# Tuning the maximum atomic spin moment of MnFe (CsCl type) by share of Mn replaced by Ni

To find the share of Mn replaced by Ni that brings the maximum atomic spin moment of MnFe (CsCl type) to 1.809 μB (within 0.009 μB), a series of PBEsol calculations was run in Quantum ESPRESSO 7.5. Only the following settings can be checked: 0, 6.25, 12.5 and 25 %.

At 6.25 %, the starting point, the result is 1.873 μB. Too high. With only one point the direction is unclear, so 0 % was tried next, giving 1.815 μB. This lies within tolerance of the target of 1.809 μB, and the search ends after two runs.